The question here is at which biaxial strain in the (100) plane the minimum direct gap of Mg2ZnCdO4 (C2/m) reaches 1.359 eV, within 0.003 eV. We answer it with PBEsol calculations in VASP. The available settings are -2, -1, 0, +1 and +2 %, and no others can be run.

Our first run is at +1 %, with a result of 1.270 eV. That is too low, and from one run we cannot tell which way to go, so the second run is at 0 %. It gives 1.329 eV. That moved in the right direction, just not far enough. The next run is at -1 %, with a result of 1.350 eV. The step helped but did not get us there, so we push on to -2 %, which gives 1.366 eV. Between the neighbouring settings -2 % and -1 %, the result passes 1.359 eV, but neither run is close enough to count. The best we have is -2 %, with 1.366 eV. If the result changed linearly between the two, the target would be reached at about -1.6 %.